The question addressed here is which of 11 point defects in crystals that contain niobium reaches a maximum gap near the Fermi level of 1.701 eV, with a tolerance of 0.080 eV. It is answered by calculating the maximum gap near the Fermi level with PBEsol in Quantum ESPRESSO, candidate by candidate. For each candidate, the change in volume per atom is available from earlier work and appears in the table below.

```json
[
  {"candidate": "Li2TaNbO6", "crystal structure": "R3", "defect": "Mo-doped, cell of 40 atoms", "change in volume (%)": -0.4},
  {"candidate": "LaNbSi2O8", "crystal structure": "I-4m2", "defect": "Ge-doped, cell of 48 atoms", "change in volume (%)": 1.0},
  {"candidate": "K2NbSbO6", "crystal structure": "P4/mmm", "defect": "Hf-doped, cell of 40 atoms", "change in volume (%)": 1.5},
  {"candidate": "LiNbO3", "crystal structure": "R-3", "defect": "Mg-doped, cell of 40 atoms", "change in volume (%)": -0.4},
  {"candidate": "Ba3SrNb2O9", "crystal structure": "P-3m1", "defect": "N-doped, cell of 30 atoms", "change in volume (%)": 0.5},
  {"candidate": "MgNb2O6", "crystal structure": "P-42_1m", "defect": "W-doped, cell of 36 atoms", "change in volume (%)": -0.2},
  {"candidate": "NaLiNb2O6", "crystal structure": "R3", "defect": "Mg-doped, cell of 40 atoms", "change in volume (%)": -0.2},
  {"candidate": "NbAu3Te4", "crystal structure": "P-43m", "defect": "Pb-doped, cell of 32 atoms", "change in volume (%)": 6.0},
  {"candidate": "NaNbO3", "crystal structure": "R3c", "defect": "16.7% N", "change in volume (%)": 2.0},
  {"candidate": "NbCoPb", "crystal structure": "Imm2", "defect": "25% Fe, +3% biaxial strain in the (110) plane", "change in volume (%)": 0.3},
  {"candidate": "NbCu3S4", "crystal structure": "P-43m", "defect": "6.25% P", "change in volume (%)": 0.0}
]
```

Earlier results for point defects in crystals that contain niobium show that those with a larger change in volume per atom mostly have a smaller maximum gap near the Fermi level. This trend guides the choice of the next candidate.

The first candidate is Hf-doped K2NbSbO6, whose maximum gap near the Fermi level comes out as 0.683 eV. This lies below the target. With its smaller change in volume per atom of -0.2 %, W-doped MgNb2O6 is calculated next and gives 2.301 eV. Linear estimation from the two latest results points to a change in volume per atom near 0.4 %. The remaining candidate closest to this is N-doped Ba3SrNb2O9 (0.5 %), for which the result is 1.716 eV. This is close enough to the target of 1.701 eV, and the search concludes with this crystal after three runs.